# Searching crystals of space group P4/mmm for a wanted maximum zone-centre phonon frequency without LO shift

We look for a maximum zone-centre phonon frequency without LO shift of 391.07 cm⁻¹, within 20.00 cm⁻¹, among 13 crystals of space group P4/mmm, calculating one candidate at a time with PBE in the unnamed code.

The table below lists the bulk modulus of every candidate, taken from earlier calculations.

| candidate | bulk modulus (GPa) |
|---|---|
| KLaZr2O6 | 155 |
| GaFe2Co | 178 |
| Ba2SrHf3O9 | 156 |
| Na2CaIN | 32 |
| Sr2GaSbO6 | 139 |
| CaLa2CdAg4 | 51 |
| Sr2ZrVO6 | 163 |
| InFe2Co | 146 |
| La2YAl3O9 | 194 |
| ZnSnPF | 47 |
| CaMgV2P4 | 79 |
| K2TaBiO6 | 113 |
| Y2Al8Co | 86 |

For crystals of space group P4/mmm, earlier results suggest that the maximum zone-centre phonon frequency without LO shift is mostly higher when the bulk modulus is higher. We let this guide the search.

We start with Sr2ZrVO6. Its maximum zone-centre phonon frequency without LO shift comes out as 768.37 cm⁻¹. Since the value is too high, the next candidate has a lower bulk modulus: Y2Al8Co with 86 GPa, giving 380.81 cm⁻¹. That is close enough to the target of 391.07 cm⁻¹, so this crystal is the answer.